Reaching a set surface energy in Al2In (CdI2 type) by varying the thickness of a film with (10-10) faces

The question is which thickness of a film with (10-10) faces gives Al2In (CdI2 type) a surface energy of 0.42 J/m², to within 0.01 J/m². I answered it with PET-MAD-S 1.6 calculations in UPET. Runs are only available at 8, 10.6, 13.3 and 15.9 Å.

I started at 15.9 Å and got 0.38 J/m². The value from the first run, at the edge of the available settings, is too low. That leaves one direction only, and 13.3 Å gives 0.42 J/m². Close enough to 0.42 J/m², so that ends the search after two runs.